This section looks for a formation energy of −0.272 eV/atom, within 0.030 eV/atom, among 11 crystals of space group P3m1 that contain selenium. We compute the formation energy of each candidate separately, with PBE+D3(BJ) in VASP.

For each candidate, the mean nearest-neighbour distance is known from earlier work. The table collects these results.

```
candidate,mean nearest-neighbour distance (Å)
Zr2Pt2Se7S,2.5800
TiMoSe2S2,2.4514
GaCuSb2Se5,2.6957
Ga2In2Se3S,2.5419
Hf2Mo2Te3Se5,2.6515
Pt4Sn4Te7SeS8,2.6389
Ta2NbMoSe8,2.5787
HfSn3Se6S2,2.6680
GaTlTeSe,2.6707
NbW3Se7S,2.5290
Ta4TeSe7,2.6116
```

Among crystals of space group P3m1 that contain selenium, earlier results link a larger mean nearest-neighbour distance to a higher formation energy in most cases. This guides the search. We start with Ga2In2Se3S. The calculated formation energy is −0.511 eV/atom. Too low. The next candidate should have a larger mean nearest-neighbour distance. Ta4TeSe7, at 2.6116 Å, gives −0.739 eV/atom. For Ta4TeSe7, the value moved away from the target, contrary to the rule of thumb. The mean nearest-neighbour distance alone does not decide the result. We continue. Since the result is too low, GaCuSb2Se5 comes next. Its mean nearest-neighbour distance of 2.6957 Å is larger. The calculation gives −0.264 eV/atom. This crystal meets the target of −0.272 eV/atom. No more candidates need testing.